## The effective hole mass of BaSi6N8 (Imm2) as a function of biaxial strain in the (100) plane

Calculations with r2SCAN, performed in VASP 6.6.1, are used to determine the biaxial strain in the (100) plane at which the effective hole mass of BaSi6N8 (Imm2) equals 1.69 mₑ to within 0.01 mₑ. Calculations are available only at the following settings: -1, -0.5, 0, +0.5 and +1 %.

The initial setting is -0.5 %. This gives 1.74 mₑ. The result lies above the target. To establish which way to proceed, the calculation is repeated at -1 %, with the result 1.80 mₑ.

A linear estimate from the two latest runs gives approximately -0.08 %. The nearest available setting is 0 %, where the result is 1.69 mₑ. The result lies within the tolerance, so the search is concluded.